The question is: what share of Hf replaced by Zr brings the density of CaHfN2 (R-3m) to 5.03 g/cm³, to within 0.10 g/cm³? The calculations use PET-MAD-S 1.6 in UPET 0.3.1. Runs can be done at 0, 33.3, 66.7 and 100 %, and at no other setting.

The first run, at 0 %, gives 7.94 g/cm³. The result of the first run, made at the edge of the range of settings, was above the target. This leaves settings on one side only. Of these, 33.3 % is run next, with the result 6.94 g/cm³. A linear estimate from the last two runs puts the target near 97 %. We use the closest available setting, 100 %. It gives 4.99 g/cm³. This result is within the tolerance, and the search ends after three runs.

Here are all the runs from the steps above, in the order in which they were made.

\begin{tabular}{lr}
\hline
share replaced (\%) & density (g/cm³) \\
\hline
0 & 7.94 \\
33.3 & 6.94 \\
100 & 4.99 \\
\hline
\end{tabular}